## Band gap among films that contain gallium

Target: band gap of 0.94 eV, tolerance 0.05 eV, among 10 films that contain gallium. Band gap is computed per candidate, using PBEsol in VASP 6.6.1.

Earlier calculations supply mean nearest-neighbour distance for all candidates, listed below.

| candidate | crystal structure | film | mean nearest-neighbour distance (Å) |
|---|---|---|---|
| AlGa4Sb5(11-20) | R3m | 8.7 Å | 2.64 |
| AlGaCu2O4(10-10) | P-3m1 | 12.6 Å | 1.87 |
| Ga5As3P2(11-20) | R3m | 7.9 Å | 2.38 |
| AlGaHgO4(11-20) | R3m | 4.7 Å | 1.83 |
| Al3Ga2AsP4(010) | Cm | 7.8 Å | 2.34 |
| LiGaPd2(110) | Heusler | 4.2 Å | 2.58 |
| Ga2InAs3(010) | Cmc2_1 | 7.1 Å | 2.45 |
| Ga4Sb2AsP(010) | Cm | 8.3 Å | 2.44 |
| Ga3In2As3P2(010) | Imm2 | 6.1 Å | 2.46 |
| AlGaInSb3(010) | Cm | 19.9 Å | 2.68 |

Guide for the selection: in earlier results for films that contain gallium, mean nearest-neighbour distances and band gaps mostly move in opposite directions.

Run 1, Ga4Sb2AsP(010): 0.76 eV.

Result too low. Next candidate Ga5As3P2(11-20), mean nearest-neighbour distance 2.38 Å, smaller than before. Result 0.98 eV.

The result is close enough to 0.94 eV, so this crystal is the one. Search finished.